Li3TlTe3 (Pm-3m): share of Li replaced by Na needed for a chosen Young's modulus

The question is at which share of Li replaced by Na the Young's modulus of Li3TlTe3 (Pm-3m) comes to 28.56 GPa, within 0.70 GPa. It is settled by PBEsol calculations run in SIESTA. Runs are possible only at 0, 33.3, 66.7 and 100 %.

Run one is at 66.7 % and gives 19.37 GPa. Too low. With one point the direction is unknown, so the next run is at 33.3 %, giving 23.65 GPa.

The step helped but fell short. Continuing to 0 % gives 28.12 GPa. Close enough to 28.56 GPa, and the search stops here.